Which strain along [100] under uniaxial stress gives TaWSi4 (C2/m) a density of 9.32 g/cm³, within 0.01 g/cm³? Runs with SevenNet-l3i5 in SevenNet 0.13.0 are used to find it. Runs are available only at -3, -1.5, 0, +1.5 and +3 %.

The search starts at −3 %. The result is 9.38 g/cm³. So far the result is too high. Because stretching a crystal usually lowers its density, the search moved to 0 %. That run gave 9.28 g/cm³. From a straight line through the last two runs, the target lies at about −1.2 %. At −1.5 %, the nearest setting, the result is 9.33 g/cm³. No further runs are needed. The tolerance is met.

The runs are summarized in the table below. They appear in the order in which they were carried out.

<table>
<tr><th>strain (%)</th><th>density (g/cm³)</th></tr>
<tr><td>−3</td><td>9.38</td></tr>
<tr><td>0</td><td>9.28</td></tr>
<tr><td>−1.5</td><td>9.33</td></tr>
</table>